### Finding the pressure at which K2TaCl6 (Fm-3m) reached a chosen lattice parameter a

In this example we wanted to know at which pressure the lattice parameter a of K2TaCl6 (Fm-3m) reached 9.61 Å, within 0.01 Å. We answered this with PBEsol calculations in Quantum ESPRESSO. We could only run calculations at 0, 0.5, 1 and 2 GPa, so we limited the search to these settings.

As a starting point we chose 0 GPa. The result was 9.78 Å.

We were too high at this stage. Since pressure usually shortens the lattice parameters, we moved to 0.5 GPa, on the side that should correct this. That run gave 9.69 Å.

Using a linear estimate from the last two runs, we expected the target at about 0.94 GPa. The run at 1 GPa, the nearest available setting, gave 9.61 Å.

That was close enough, and the search ended here.

For reference, every run from the steps above is collected here in the order it was carried out.

```
pressure (GPa),a (Å)
0,9.78
0.5,9.69
1,9.61
```